# Solution: tuning the Fermi velocity of CoPd (WC type) through the strain along [11-20] under uniaxial stress

Question: for which strain along [11-20] under uniaxial stress is the Fermi velocity of CoPd (WC type) equal to 3.337 ×10⁵ m/s, within 0.005 ×10⁵ m/s? I settle it with calculations at the RPBE level in GPAW 26.7.0. All structures were first relaxed with PBEsol, and I used them as they were. The settings available to me are -2.4, -1.2, 0, +1.2 and +2.4 %, and nothing in between.

The first run, at -2.4 %, gives 3.439 ×10⁵ m/s. Starting from the extreme setting gave a value that is too high, so I move inward to 0 %. The result is 3.417 ×10⁵ m/s. That moved toward the target but fell short. I continue to +1.2 % and get 3.385 ×10⁵ m/s. A straight line through the last two runs reaches the target at about +3.0 %. The nearest available setting is +2.4 %, which gives 3.336 ×10⁵ m/s. That is close enough to the target of 3.337 ×10⁵ m/s, and I stop.